The question is which of 9 crystals of space group R-3 reaches a Young's modulus of 204.32 GPa, within 6.00 GPa. We answer it by calculating one candidate after the other with LDA in VASP.

We start from values of mean nearest-neighbour distance that were already calculated for every candidate:

| candidate | mean nearest-neighbour distance (Å) |
|---|---|
| TeSeO6 | 1.82 |
| La2YAlO6 | 2.03 |
| ScAlO3 | 1.91 |
| YAlO3 | 1.95 |
| MgSnO3 | 2.03 |
| Ba6Na2BiSbO12 | 2.24 |
| Li2ZrMoO6 | 1.93 |
| MgTiO3 | 1.89 |
| ScInO3 | 2.06 |

Among crystals of space group R-3, a larger mean nearest-neighbour distance has mostly gone together with a lower Young's modulus in earlier results, and this guides our choice.

First we calculate TeSeO6 and find 271.46 GPa. The value lies above the target. Moving to a larger mean nearest-neighbour distance, we calculate Li2ZrMoO6, whose mean nearest-neighbour distance is 1.93 Å, and get 206.64 GPa. This is the crystal we were looking for, and the search ends here after two runs.